Sought: a crystal among 13 crystals of space group R3 with a maximum zone-centre phonon frequency without LO shift of 256.16 cm⁻¹, to within 20.00 cm⁻¹. Calculations use MACE-MPA-0 in MACE, one candidate after another.

The table gives the mean atomic mass, already known, for every candidate.

\begin{tabular}{lr}
\hline
candidate & mean atomic mass (u) \\
\hline
NaLiTa2S6 & 58.42 \\
MnCo3Ge3Pb & 82.10 \\
Mg2ZrSiO6 & 26.39 \\
NaLiTa2Se6 & 86.57 \\
Y3Sc2In3O12 & 44.65 \\
FeCo3Si4 & 43.12 \\
AlGa4InP6 & 50.54 \\
MgCdGe2O6 & 37.80 \\
ZrSi5Ge2C4 & 35.41 \\
ZnCdSn2O6 & 51.12 \\
Co3NiSi3Ge & 49.05 \\
BaSrScSbO6 & 48.77 \\
MgHf2ZnO6 & 54.27 \\
\hline
\end{tabular}

Earlier results for crystals of space group R3 show that those with a higher mean atomic mass mostly have a lower maximum zone-centre phonon frequency without LO shift, and this guides the choice.

The first calculation, for BaSrScSbO6, gives 727.27 cm⁻¹. That is too high, so a crystal with a higher mean atomic mass comes next: MnCo3Ge3Pb, with 82.10 u. It gives 250.17 cm⁻¹. Its result matches the target of 256.16 cm⁻¹ within the tolerance, and the search stops after two runs.